So we have 15 sulfur-doped crystals to pick from. Target substitution energy: 2.5 eV, tolerance 0.1 eV. Calculations are PBEsol in VASP, one crystal at a time.

We already know the change in volume per atom of each candidate from earlier calculations. Here they are.

```
candidate   crystal structure                                                               defect  change in volume (%)
Al2B3As5                  R3m                                            S-doped, cell of 30 atoms                 0.274
Ga4AsP3                   R3m                                            S-doped, cell of 32 atoms                 0.859
PbPSe3                 P2_1/c                                            S-doped, cell of 40 atoms                -0.268
TaNb3N4                 P-6m2                                            S-doped, cell of 32 atoms                 2.643
Nb6As5P                    C2                                            S-doped, cell of 36 atoms                -0.612
AlP                  wurtzite                                            S-doped, cell of 36 atoms                -0.269
ZrCoSb           half-Heusler                                            S-doped, cell of 24 atoms                -2.007
Al3SbAs2                 Imm2                                            S-doped, cell of 30 atoms                -2.569
CsAg2Br3                 Cmcm                                            S-doped, cell of 24 atoms                -3.072
Cu2ZnSnSe4              I-42m                                            S-doped, cell of 32 atoms                -0.993
TiN                    I4/mmm  S-doped, −0.75% biaxial strain in the (001) plane, cell of 32 atoms                 1.726
AlInSbP                 P-4m2                                            S-doped, cell of 32 atoms                 0.237
CdGeAsP                   R3m                                            S-doped, cell of 28 atoms                -0.486
Nb2N                    P-31m                                            S-doped, cell of 27 atoms                 3.408
InPd5P                 P4/mmm                                            S-doped, cell of 28 atoms                 0.304
```

Earlier results on sulfur-doped crystals tell us something. Changes in volume per atom and substitution energies mostly rise together there. A larger change in volume per atom points to a higher substitution energy. That guides the search.

1. For S-doped Ga4AsP3, the substitution energy is 0.4 eV. That's our starting point.
2. That's below the target. We go for a larger change in volume per atom: S-doped Nb2N, with 3.408 %. Result: 2.8 eV.
3. The straight line through the last two results hits the target near 3.089 % in change in volume per atom. Of the crystals left, S-doped TaNb3N4 is nearest, with 2.643 %. It comes out at 2.3 eV.

Here is where the search stands after three runs. Going by the results and the rule that guided us, the crystal we want should have a change in volume per atom between 2.643 % and 3.408 %. No candidate left to try sits in that window. The closest result was for S-doped TaNb3N4, with 2.3 eV.